**Picking a crystal by its surface energy from films with (010) faces**

Which of these 13 films with (010) faces has a surface energy of 0.96 J/m², within 0.10 J/m²? We calculate the surface energy for one candidate at a time, using PET-OMat-S+D3(BJ) in UPET 0.3.1.

Each candidate's mean nearest-neighbour distance is known from earlier calculations, as shown in this table:

| candidate | crystal structure | film | mean nearest-neighbour distance (Å) |
|---|---|---|---|
| Si2GeN4(010) | P2_1/m | 4.5 Å | 1.7033 |
| AlGaIn3As3N2(010) | Cm | 5.8 Å | 2.1574 |
| AlB3As2P2(010) | Cm | 3.4 Å | 1.9589 |
| BaCl2(010) | Pnma | 9.3 Å | 3.0478 |
| AlInP2(010) | Pmc2_1 | 20.8 Å | 2.4084 |
| Al2InSbAs2(010) | Imm2 | 4.2 Å | 2.5092 |
| Al3InSb2P2(010) | Cm | 4.2 Å | 2.4211 |
| BaSbBr(010) | Fdd2 | 7.7 Å | 3.0238 |
| TaVO5(010) | P2_1/m | 3.7 Å | 1.7887 |
| Y2AlGaN4(010) | Cm | 8.7 Å | 1.9689 |
| Sc3InN4(010) | C2/m | 4.9 Å | 2.1704 |
| GaInAsP(010) | Cm | 8.2 Å | 2.4355 |
| Mg2Zn4Te3S3(010) | Cm | 12.4 Å | 2.4037 |

Earlier results for films with (010) faces show that those with a larger mean nearest-neighbour distance mostly have a lower surface energy. We use this to guide our choice.

Our first candidate, AlInP2(010), gives 0.84 J/m². To bring the value up, we go to a crystal with a smaller mean nearest-neighbour distance: Mg2Zn4Te3S3(010), at 2.4037 Å. This gives 0.31 J/m². This time the rule of thumb did not work: the result for Mg2Zn4Te3S3(010) moved away from the target. Other things besides the mean nearest-neighbour distance matter, and the search goes on. Since the result is too low, the next candidate should have a smaller mean nearest-neighbour distance. We take AlGaIn3As3N2(010) (2.1574 Å) and get 0.81 J/m². We are below the target, which points to a smaller mean nearest-neighbour distance. The next candidate is Y2AlGaN4(010), with a mean nearest-neighbour distance of 1.9689 Å, and it gives 1.00 J/m². This crystal matches the target of 0.96 J/m², so we are done after four runs.